**Screening crystals of two elements by band gap**

Search among 12 crystals of two elements for a band gap of 2.38 eV within 0.20 eV, calculating one candidate at a time with LDA in SIESTA 5.4.2. All structures had been relaxed with HSE06 before these calculations.

Mean atomic mass, already known, for each candidate:

\begin{tabular}{lrr}
\hline
candidate & structure & mean atomic mass (u) \\
\hline
Ga2O3 & Pbcn & 37.49 \\
GaN & zinc blende & 41.87 \\
ZnTe & wurtzite & 96.49 \\
ZrO2 & Pca2\_1 & 41.07 \\
ZrO2 & P2\_1/c & 41.07 \\
ZnS & P3m1 & 48.72 \\
ZnSe & P6\_222 & 72.18 \\
SiO2 & C222\_1 & 20.03 \\
CdSe & P6\_222 & 95.69 \\
Si3N4 & P31c & 20.04 \\
MoO2 & fluorite & 42.65 \\
MgS & P3m1 & 28.18 \\
\hline
\end{tabular}

In earlier results for crystals of two elements, the band gap is mostly smaller when the mean atomic mass is higher. This is used to pick candidates.

The first candidate, CdSe, gives 0.00 eV.

The value lies below the target, and a candidate with a lower mean atomic mass is taken: ZnSe (72.18 u), which gives 0.61 eV.

That is too low, so the next candidate has a lower mean atomic mass: ZnS, with 48.72 u. It gives 2.10 eV.

Linear estimate from the last two results: mean atomic mass about 44.31 u. Closest remaining is MoO2, at 42.65 u, giving 0.00 eV.

Against the rule of thumb, MoO2 lies further from the target. Mean atomic mass is not the whole story. Continuing. Next, SiO2, picked for its lower mean atomic mass of 20.03 u because the last value was too low. It returns 5.82 eV.

The last two results, joined by a straight line, reach the target at a mean atomic mass of approximately 33.40 u. The next candidate is therefore Ga2O3 (37.49 u), giving 2.49 eV.

This crystal lies within tolerance of the target, and the search is complete.